# Screening crystals of space group Pm that contain germanium for a target shear modulus

Suppose a shear modulus of 20.5 GPa is required, within 1.0 GPa. Which of 9 crystals of space group Pm that contain germanium provides it? We calculate candidates one at a time, using SevenNet 0.13.0 with SevenNet-0.

Here are the candidates together with their volume per atom, taken from earlier calculations.

| candidate | volume per atom (Å³) |
|---|---|
| Co3RuSiGe | 12.00 |
| Pd3IrSi3Ge | 15.23 |
| ZrHfGe2O8 | 11.71 |
| Ni3IrSi3Ge | 13.15 |
| Pt3IrSi3Ge | 15.57 |
| PdPt3Ge4 | 16.80 |
| Ni3PtSiGe3 | 14.08 |
| PdPt3SiGe3 | 16.45 |
| PdPt7Si7Ge | 15.61 |

Since earlier results for crystals of space group Pm that contain germanium show that a larger volume per atom mostly comes with a lower shear modulus, the volume per atom serves as a guide. For Pt3IrSi3Ge, the first candidate, the result is 26.7 GPa. To bring the value down, PdPt3SiGe3 is calculated (volume per atom 16.45 Å³, larger): 15.8 GPa. Next, a linear estimate gives a volume per atom of about 16.07 Å³, and PdPt7Si7Ge, with 15.61 Å³, is the closest candidate left. It gives 20.5 GPa. This is the crystal we were looking for, so the search ends.